The question is at which strain along [11-20] under uniaxial stress the refractive index at 193 nm of SrBi2O6 (P-31m) reaches 2.444, within 0.005. I approached it with PBEsol calculations in VASP. Runs are possible at 0, +1, +2 and +3 % and at no other settings.

At 0 %, the calculation gives 2.342. With the first run at the end of the available range giving a value that is too low, all remaining settings lie on one side of it. Of these, +1 % is tried next and gives 2.369.

Drawing a straight line through the two most recent points puts the target near +3.8 %, so the next run is at +3 %, the closest setting available, and it yields 2.441. This lies within the tolerance, so the search ends here.